Calculations with MS2 in GPAW 26.7.0 are used to answer one question: at which strain along [001] under uniaxial stress does MgCdW2O8 (P2) reach a minimum direct gap of 3.241 eV, within 0.005 eV? These results rest on structures relaxed with r2SCAN, which is another method than the one used here. The available settings are limited to 0, +1.2, +2.4 and +3.6 %. Other settings cannot be computed.

A first calculation at 0 % gives 3.341 eV. The first setting tried was the outermost one available. The value it produced was too high. Only one direction is left open. The next run uses +2.4 % and returns 3.286 eV. Drawing a straight line through the last two results, we expect the target near +4.4 %. We run at +3.6 %, the closest setting available, and obtain 3.239 eV. The result lies within the tolerance, so no further runs are needed.